## Which strain along [0001] under uniaxial stress gives the wanted transverse strain for WO3 (P6/mmm)

The transverse strain of WO3 (P6/mmm) should come to 0.11 %, within 0.01 %. I searched for the strain along [0001] under uniaxial stress that does this, using PET-OMAD-S in UPET. We can only run it at -1.6, -0.8, +0.8 and +1.6 %.

At +1.6 %, the result was -0.11 %. The value is too low. From physics, a crystal that is stretched in one direction usually shrinks across it. So the next run uses +0.8 %. The result is -0.05 %.

Drawing a straight line through the last two points gives about -1.33 %. The closest I could run was -1.6 %, which gave 0.11 %. This lies within the tolerance of the target. The search took three runs.